## The formation energy as a search criterion across crystals that contain bismuth

We look among 8 crystals that contain bismuth for one with a formation energy of -0.2721 eV/atom, within 0.0400 eV/atom. The formation energy is calculated for one candidate at a time, with LDA in CP2K 2026.2. Earlier calculations provide the following values of volume per atom.

```
candidate,volume per atom (Å³)
CuBiSe2 (R3m),25.4
Bi4Te3S3 (Cm),28.5
AgBiAsI (R3m),26.8
LaBiS2O (P4/nmm),21.9
CdBiO3 (R3),14.2
BiSbS3 (Cc),23.5
CuBiTe2 (R-3m),25.5
Ga2Bi2Te3 (R-3m),27.7
```

The choice follows a trend from earlier results for crystals that contain bismuth: where the volume per atom is larger, the formation energy is mostly higher.

First, CuBiSe2: the formation energy is -0.0403 eV/atom. This is too high, so a crystal with a smaller volume per atom is next: BiSbS3, with 23.5 Å³. It gives -0.2770 eV/atom. The result is close enough to -0.2721 eV/atom, so this is the crystal looked for.